Here are 10 crystals of four elements. We want one whose effective hole mass comes to 2.80 mₑ, within 0.08 mₑ. Candidates are calculated one after another with PBE in VASP.

Earlier calculations already give the band gap of each candidate. The table below lists them.

| candidate | structure | band gap (eV) |
|---|---|---|
| Zr2HfSiO8 | Cmm2 | 2.55 |
| LiYSeO | P3m1 | 1.50 |
| Cs4Ga3BSe12 | P1 | 1.61 |
| Al3B3AsP5 | Pmm2 | 0.65 |
| MgZn4Te4Se | Imm2 | 1.16 |
| Li3AgB4C4 | P2/m | 0.52 |
| Li2MgSi2O6 | R-3 | 3.50 |
| Y6ScInN8 | R-3m | 0.44 |
| Sr2HfPbO6 | P4/m | 1.29 |
| Ti3Pt3SiGe2 | I-4m2 | 0.87 |

Past calculations on crystals of four elements point to a trend. A larger band gap mostly comes with a larger effective hole mass. This guides the choice of candidates.

Starting with LiYSeO, we get 0.61 mₑ.

This is below the target. A candidate with a larger band gap should help, and Li2MgSi2O6 has one, at 3.50 eV. Its result is 2.76 mₑ.

The result falls within the tolerance. This is the crystal the search set out to find.